Tuning the mean nearest-neighbour distance of CrMoC2 (R-3m) by biaxial strain in the (0001) plane

For CrMoC2 (R-3m), the biaxial strain in the (0001) plane is adjusted until the mean nearest-neighbour distance comes to 2.097 Å, within 0.002 Å. The mean nearest-neighbour distance is calculated with PBE in VASP 6.6.1. Runs are available only at -2, -1, 0, +1 and +2 %.

The first setting is −2 %. It gives 2.090 Å.

So far the result is too low. Because stretching a crystal usually moves its atoms apart, the search moved to −1 %. That run gave 2.098 Å.

The target of 2.097 Å is reached within the tolerance. The search ends here after two runs.